Which pressure gives TaWTe2Se2 (P3m1) a mean nearest-neighbour distance of 2.63 Å, within 0.01 Å, is determined here by calculations with optB88-vdW in CP2K 2026.2. Runs could be performed at 0, 2, 4 and 8 GPa and at no other settings.

To begin with, a run at 4 GPa gives 2.65 Å.

Here the value was too high, and pressure usually brings the atoms closer together. The next setting chosen on that basis was 8 GPa, giving 2.63 Å. That result is within the tolerance, and no further runs were needed.